Which of the crystals that contain oxygen has the wanted density?

The aim is to find, among 8 crystals that contain oxygen, a crystal whose density is 7.4 g/cm³ within 0.1 g/cm³. We calculate one candidate after another, using PBEsol+U in ABINIT. Each candidate comes with a known mean atomic mass, as listed below.

| candidate | mean atomic mass (u) |
|---|---|
| SrTiO3 (I4/mcm) | 37 |
| ZrTiO4 (I4_1md) | 34 |
| ZrO2 (P4_2/nmc) | 41 |
| TiO2 (P4_2/nmc) | 27 |
| SnO2 (P4_2/nmc) | 50 |
| HfO2 (P4_2/nmc) | 70 |
| BaZrO3 (cubic perovskite) | 55 |
| BaTiO3 (cubic perovskite) | 47 |

Among crystals that contain oxygen, a higher mean atomic mass has mostly gone together with a higher density in earlier results. This helps us decide which candidate to try.

Our first choice is ZrTiO4. Its density is 4.8 g/cm³. The value is too low. SnO2 has a higher mean atomic mass, namely 50 u, so it comes next, giving 7.3 g/cm³. So SnO2 is the crystal we were looking for, with 7.3 g/cm³, found after two runs.